To find which of 11 sheets that contain bismuth has an energy above the bulk of 0.650 J/m² within 0.008 J/m², candidates are calculated singly with PET-OMAD-S+D3(BJ) in UPET. Earlier calculations provide the layer spacing of all candidates. They are listed here.

<table>
<tr><th>candidate</th><th>form</th><th>layer spacing (Å)</th></tr>
<tr><td>Bi4Te3S3</td><td>2 layers</td><td>9.873</td></tr>
<tr><td>Bi3SbTe6</td><td>2 layers</td><td>9.877</td></tr>
<tr><td>BiSbS3</td><td>3 layers</td><td>8.899</td></tr>
<tr><td>BiSb3Te3Se3</td><td>2 layers</td><td>9.515</td></tr>
<tr><td>Bi2TeSe2</td><td>2 layers</td><td>9.417</td></tr>
<tr><td>Bi2TeSeS</td><td>2 layers</td><td>9.308</td></tr>
<tr><td>BiSbTeSe2</td><td>3 layers</td><td>9.367</td></tr>
<tr><td>BiSb5Te9</td><td>2 layers</td><td>9.793</td></tr>
<tr><td>Bi2Sb2Te2SeS3</td><td>2 layers</td><td>9.259</td></tr>
<tr><td>Bi2Sb4Te9</td><td>2 layers</td><td>9.815</td></tr>
<tr><td>BiSb3Te2Se4</td><td>2 layers</td><td>9.363</td></tr>
</table>

Earlier data on sheets that contain bismuth show that the energy above the bulk is mostly higher where the layer spacing is larger. This holds for sheets that contain bismuth and directs the search.

A first calculation for BiSb5Te9 yields 0.804 J/m². The target lies below this value, so Bi2Sb2Te2SeS3, at a smaller layer spacing of 9.259 Å, is calculated next: 0.633 J/m². The last two results, joined by a straight line, point to a layer spacing of about 9.312 Å. Bi2TeSeS, at 9.308 Å, is the closest left and gives 0.652 J/m². This crystal meets the target of 0.650 J/m², so the search stops here.